Which of the 13 crystals of space group I-4m2 has a volume per atom of 23.63 Å³, within 0.90 Å³? We calculate the volume per atom of one candidate after another with PBE in Quantum ESPRESSO 7.5.

The table below gives the mean atomic mass of each candidate, which is already known.

| candidate | mean atomic mass (u) |
|---|---|
| ScGeSbTe4 | 107.11 |
| In3SbAs2 | 102.68 |
| Si2Ge3Sn | 65.46 |
| GeSb2S4 | 63.48 |
| Mg5Se3S2 | 42.26 |
| YVSi2O8 | 27.00 |
| MnFePt2 | 125.24 |
| TiWO4 | 49.28 |
| PbBi2Te4 | 162.22 |
| Cd2HgTe2Se | 126.60 |
| GeSn2 | 103.35 |
| Ga5As2P3 | 59.14 |
| ZnCd2Te3 | 112.17 |

For crystals of space group I-4m2, earlier results indicate that the mean atomic mass and the volume per atom mostly rise together, with a higher mean atomic mass going with a larger volume per atom. We let this guide the search. The search starts with Cd2HgTe2Se, for which the result is 34.34 Å³. Since the result is above the target, we turn to a crystal with a lower mean atomic mass, namely Si2Ge3Sn (65.46 u). It gives 24.33 Å³. This is the crystal we were looking for, so the search ends here after two runs.